We now ask at which pressure the c-axis lattice thermal conductivity at 300 K of InSe (R3m) reaches 4.87 W/(m K), to within 0.20 W/(m K), and we answer this with calculations using r2SCAN+D3(BJ) in VASP. We should keep in mind that runs are possible only at 0, 2, 4 and 6 GPa.

Our first run is made at 0 GPa and returns 1.61 W/(m K). The first run was made at one end of the range of settings, and its value came out too low. Only settings on one side of it are left to try, so we turn next to 2 GPa, which gives 3.16 W/(m K). A linear estimate from the last two runs places the target near 4.2 GPa. The nearest setting we can use is 4 GPa, and there the calculation gives 4.75 W/(m K). Since this is within the tolerance of the target, the search ends at this point.